A screen of crystals that contain nitrogen by band gap

Which of 10 crystals that contain nitrogen has a band gap of 3.1 eV, within 0.1 eV? The band gap is calculated with PBE0@PBE in GPAW, one candidate at a time. Before these calculations, the structures had been relaxed with another method, PBE. Before the search begins, the mean atomic mass is already available for every candidate, as shown below.

```
candidate         mean atomic mass (u)
ZrSi2N4 (Pm)                        29
Al2Ga2P3N (Cm)                      38
GaInN2 (Pmn2_1)                     53
Al7GaN8 (P3m1)                      23
YGa4InN6 (Cm)                       47
CsLaNF (R3m)                        76
SiGeN2O (P2_1)                      29
Al2In3BN6 (P31m)                    41
Hf3Si3N8 (Pm)                       52
NbN (I4_1md)                        53
```

For crystals that contain nitrogen, previous results suggest a simple guide: where the mean atomic mass is higher, the band gap is mostly smaller. The candidates are picked with this in mind.

The search starts with Al7GaN8, which gives 5.4 eV.

Because this is too high, we try YGa4InN6, which has a higher mean atomic mass (47 u), and obtain 3.1 eV.

This crystal is the one that was looked for, so the search ends here.